## Searching crystals that contain potassium for a wanted band gap

The question: which of 12 crystals that contain potassium has a band gap of 3.708 eV, within 0.100 eV? The band gap is calculated with PW91 in FLEUR MaX-R8.1, one candidate at a time. Before these calculations, all structures had been relaxed with PBE. We already know the mean atomic mass of every candidate. It is listed below:

| candidate | structure | mean atomic mass (u) |
|---|---|---|
| CsKF2 | R-3m | 52.5 |
| K2AgSbCl6 | Fm-3m | 52.1 |
| K2AgBi | Cmcm | 98.8 |
| KTaO3 | cubic perovskite | 53.6 |
| KGeAsCl2 | P-6m2 | 51.5 |
| KNbSe2 | P6_3/mmc | 72.5 |
| KLaTi2O6 | Fm-3m | 37.0 |
| CsKAgSbCl6 | F-43m | 61.4 |
| RbKZn2F6 | Fm-3m | 36.9 |
| KNaInHg | P4/nmm | 94.4 |
| K2TaSbO6 | Fm-3m | 47.7 |
| K4AgAuBi2 | C2/m | 109.9 |

Among crystals that contain potassium, a higher mean atomic mass mostly goes with a smaller band gap. Earlier results show this. It guides which candidate to try next.

The search begins with K4AgAuBi2, which gives 0.824 eV.

Below the target, so we move to a lower mean atomic mass. CsKAgSbCl6 (61.4 u) yields 1.337 eV.

The last result is too low. So the next candidate has a lower mean atomic mass: RbKZn2F6, at 36.9 u. It gives 3.725 eV.

This is the crystal we wanted. No further candidates are needed.